My aim was to find a crystal among 9 crystals that contain oxygen with a Young's modulus of 68.36 GPa, allowing a deviation of 8.00 GPa. Each candidate was calculated separately with PBEsol in the unnamed plane-wave code.

The following table shows the formation energy of the candidates, as known from earlier calculations.

| candidate | formation energy (eV/atom) |
|---|---|
| CdSO4 (Pmn2_1) | -1.44 |
| Zn4SiGeO8 (I-4) | -1.83 |
| MgZrTiO5 (Cmc2_1) | -3.17 |
| La2Mn2O7 (Fd-3m) | -2.55 |
| Mg3CdSiSnO8 (R3m) | -2.25 |
| Sr3Ti2RuO9 (P-3m1) | -2.81 |
| SrCaTi2O6 (Fm-3m) | -3.22 |
| SiGeO4 (P2_1) | -2.25 |
| Y3ScO (Pm-3m) | -1.18 |

I chose the next candidate based on earlier results for crystals that contain oxygen, where a higher formation energy usually comes with a lower Young's modulus.

For Mg3CdSiSnO8, the first candidate, I got a Young's modulus of 165.65 GPa. Since the result was above the target, I moved to a higher formation energy and tried CdSO4 (-1.44 eV/atom), which gave 69.17 GPa. This crystal is the one I was looking for, so the search ended there.